The aim is to find the biaxial strain in the (001) plane that gives Ba2ScBiO6 (P4/mmm) a density of 6.367 g/cm³, within 0.020 g/cm³. This is worked out with a series of calculations using PET-OMat-S in UPET. The choice is limited to the settings that can actually be calculated, namely 0, +1.5, +3 and +4.5 %.

A first calculation at 0 % yields 6.675 g/cm³.

The value so far is too high. Since stretching a crystal usually lowers its density, the next setting to try is +3 %, which gives 6.379 g/cm³.

With this result inside the tolerance, the search is complete after two runs.